For HfSiC2 (P3m1), the volume per atom depends on the share of Si replaced by Ti. We look for the setting that gives 12.971 Å³, within 0.010 Å³, using LDA in Quantum ESPRESSO. The available settings are limited to 0, 33.3, 66.7 and 100 %. Other settings cannot be computed.

A first calculation at 66.7 % gives 12.743 Å³. The result is too low, but one point alone does not show the direction. A second run at 100 % gives 12.977 Å³. This meets the target of 12.971 Å³ within the tolerance. The search took two runs.